## Locating the biaxial strain in the (010) plane at which Hf2NiCu (Amm2) reaches a target mean nearest-neighbour distance

Calculations with PBEsol in Quantum ESPRESSO 7.5 determine at which biaxial strain in the (010) plane the mean nearest-neighbour distance of Hf2NiCu (Amm2) comes to 2.613 Å within 0.002 Å. The available settings are limited to -0.8, 0, +0.8 and +1.6 %.

The first run, at -0.8 %, gives 2.601 Å. We know that stretching a crystal usually moves its atoms apart. As the present value is too low, the search continues with 0 % and obtains 2.612 Å. This lies within the tolerance of the target, and the search ends here.